# Determining the pressure needed for a given lattice parameter c of ZrTi2TaSi4 (Pmmm)

In this example we ask at which pressure the lattice parameter c of ZrTi2TaSi4 (Pmmm) reaches 7.551 Å, within 0.002 Å. We answer the question with calculations using PBEsol in Quantum ESPRESSO 7.5. In the present case, a calculation can be run at 0, 2, 4, 6 and 8 GPa only.

We begin at 0 GPa and obtain 7.576 Å. The current value is too high. From physics we expect the following: pressure usually shortens the lattice parameters. Following this, we continue with 4 GPa and obtain 7.551 Å. This is within the tolerance of the target, so the search ends here after two runs.